Which of 8 crystals of space group P4/mmm that contain cobalt has a transverse speed of sound of 4.298 km/s, within 0.070 km/s? To answer this, we run PBEsol calculations in the unnamed plane-wave code, one candidate at a time. We already know the mean atomic mass of all candidates, as the following table shows.

```
candidate  mean atomic mass (u)
TiAl5Co                   34.53
Mn4Co3Ni                  56.91
TiAl2Co                   40.19
CoNiPt4                  149.66
Mn4Co3Pt                  73.95
CoNiSn2                   88.76
CoRu                      80.00
Al5Co4Ru                  47.17
```

To choose the next candidate, I rely on earlier results for crystals of space group P4/mmm that contain cobalt: those with a higher mean atomic mass mostly have a lower transverse speed of sound.

1. For the first candidate, TiAl5Co, we obtain 4.566 km/s.
2. With the result above the target, we turn to a higher mean atomic mass. The candidate Al5Co4Ru has a mean atomic mass of 47.17 u and gives 4.314 km/s.

The result for Al5Co4Ru, 4.314 km/s, meets the target, and we stop after two runs.